Task: find the strain along [001] under uniaxial stress at which the minimum direct gap of Ba2ZrSnO6 (P4/mmm) reaches 2.904 eV, within 0.020 eV. We answer this with PBEsol calculations in VASP. You can run the calculation at -3, -2, -1 and 0 %, but at no other setting.

First we calculate at 0 %. This gives 2.547 eV. The result of the first run, at an end setting, is too low. This leaves settings on one side only. So -2 % is the next choice. It gives 2.775 eV.

From the last two runs, a straight line points to about -3.1 %. We use -3 %, the nearest available setting. The result is 2.893 eV. The result is within the tolerance. The search is done.